**Candidates from crystals of space group P3m1 for a required minimum direct gap**

Candidates: 10 crystals of space group P3m1. Wanted: a minimum direct gap of 2.288 eV, allowing 0.040 eV. Each is calculated in turn with HSE06@PBE in GPAW 26.7.0. Before these runs the structures were relaxed with a different method, r2SCAN+D3(BJ).

The table gives the mean atomic mass of every candidate, already known before the search.

| candidate | mean atomic mass (u) |
|---|---|
| Al2Ga2Se3S | 57.8 |
| Bi5AsTe5Se4 | 138.2 |
| Ga6In2Te3Se5 | 89.1 |
| Al3Ga5Se8 | 66.3 |
| ZrHfSnSe6 | 95.8 |
| Mo2TeSe2S | 84.9 |
| Al2Ga6TeSe7 | 72.0 |
| W2Se3S | 106.1 |
| Ga3InS4 | 56.5 |
| Ga7InSe8 | 77.2 |

Guide for the search: among crystals of space group P3m1, the mean atomic mass and the minimum direct gap have mostly moved in opposite directions in earlier results, a higher mean atomic mass going with a smaller minimum direct gap. Run 1: Al3Ga5Se8, with a minimum direct gap of 2.072 eV. That is below the target. Moved to a lower mean atomic mass with Al2Ga2Se3S, at 57.8 u. Result: 2.264 eV. Match found: this is the crystal that was looked for. Search closed.